Adjustment of share of O replaced by N to obtain a given lattice parameter c in MgO (wurtzite)

Calculations with PBE in the unnamed plane-wave code are used to identify the share of O replaced by N that brings the lattice parameter c of MgO (wurtzite) to 5.100 Å, within 0.002 Å. Calculations can be performed only at the following settings: 0, 2.78, 4.17 and 6.25 %.

The first run, at 0 %, gives 5.120 Å.

At the limit of the range the value obtained was higher than required. The search therefore moves inward to 2.78 %, for which the calculation gives 5.100 Å. The run at 2.78 %, giving 5.100 Å, satisfies the target of 5.100 Å after two runs.